Here I try to find, out of 9 crystals of space group R3m that contain sulfur, one whose minimum direct gap is 0.22 eV within 0.05 eV. Each candidate is calculated separately with WC in FLEUR MaX-R8.1. The calculations start from structures previously relaxed with r2SCAN.

For all candidates, the mean atomic mass is known in advance:

| candidate | mean atomic mass (u) |
|---|---|
| GeSnSeS | 76 |
| Zn2TeS | 73 |
| BeCd3SeS3 | 65 |
| AlCdSbS | 73 |
| SnPbSeS | 109 |
| Zn2SeS | 60 |
| NbInCS | 63 |
| CdS | 72 |
| ZnS | 49 |

For crystals of space group R3m that contain sulfur, a higher mean atomic mass has mostly gone with a smaller minimum direct gap in earlier results, and this guided my choice.

The first candidate is BeCd3SeS3, with a minimum direct gap of 1.37 eV. Too high, so next comes SnPbSeS with a higher mean atomic mass of 109 u, giving 0.19 eV. This crystal meets the target of 0.22 eV, which ends the search.